## Worked problem: a target surface energy among films with (111) faces

Using PBEsol in VASP 6.6.1, candidates among 10 films with (111) faces are calculated one by one until one has a surface energy within 0.070 J/m² of 1.988 J/m².

The mean nearest-neighbour distance of each candidate is known from earlier calculations:

| candidate | crystal structure | film | mean nearest-neighbour distance (Å) |
|---|---|---|---|
| Co(111) | fcc | 14.0 Å | 2.42 |
| LuPd3(111) | Cu3Au type | 9.3 Å | 2.79 |
| PtSn2(111) | fluorite | 7.4 Å | 2.77 |
| Cs2SeBr6(111) | Fm-3m | 12.3 Å | 2.83 |
| Ni3Ge(111) | Cu3Au type | 10.2 Å | 2.47 |
| Ni3Si(111) | Cu3Au type | 6.0 Å | 2.42 |
| YSn3(111) | Cu3Au type | 13.4 Å | 3.14 |
| Au(111) | bcc | 7.5 Å | 2.73 |
| ZnAu3(111) | Cu3Au type | 9.3 Å | 2.82 |
| InPt3(111) | Cu3Au type | 9.2 Å | 2.77 |

For films with (111) faces, earlier results suggest that a larger mean nearest-neighbour distance mostly comes with a lower surface energy. The candidates are picked with this in mind. The search begins with YSn3(111), which gives 0.549 J/m². The result lies below the target, so PtSn2(111), whose mean nearest-neighbour distance is smaller at 2.77 Å, is tried. It gives 0.647 J/m². To bring the value up, Co(111) is taken next, since its mean nearest-neighbour distance is smaller (2.42 Å). The result is 2.492 J/m². From the last two results, a linear estimate points to a mean nearest-neighbour distance of about 2.52 Å. Of the remaining crystals, Ni3Ge(111), at 2.47 Å, is nearest. It gives 1.949 J/m². The search therefore ends here, after four runs, with the crystal that reaches 1.988 J/m².